### Search among crystals of space group P-4m2 for a target formation energy

This search covers 13 crystals of space group P-4m2. The target is a formation energy of -0.84 eV/atom, within 0.03 eV/atom, calculated with HSE06 in the unnamed code for one candidate at a time.

Earlier calculations give the mean nearest-neighbour distance of each candidate, listed below.

| candidate | mean nearest-neighbour distance (Å) |
|---|---|
| Cd2SeO | 2.384 |
| In3AgAs2Se2 | 2.637 |
| In2Cu2SnSb | 2.780 |
| LiGa3As2Se2 | 2.458 |
| Ga3CuP2S2 | 2.336 |
| Zn2TeSe | 2.551 |
| Sc3AgAs2Se2 | 2.613 |
| HgPbS2 | 2.653 |
| Al3CuP2S2 | 2.323 |
| In2Ag2SnSb | 2.905 |
| In2Ni2SnSb | 2.670 |
| In2Au2SnSb | 2.884 |
| Al3AgAs2Se2 | 2.467 |

The choice is guided by earlier results for crystals of space group P-4m2: in these, a larger mean nearest-neighbour distance mostly accompanies a higher formation energy.

The first candidate is Zn2TeSe, whose formation energy comes out as -0.72 eV/atom.

The result exceeds the target, so the search turns to a smaller mean nearest-neighbour distance. With LiGa3As2Se2, whose mean nearest-neighbour distance is 2.458 Å, the value is -0.74 eV/atom.

The value lies above the target. The next candidate has a smaller mean nearest-neighbour distance: Cd2SeO, at 2.384 Å, which gives -0.82 eV/atom.

This lies within the tolerance of the target, and the crystal is the one looked for. The search ends after three runs.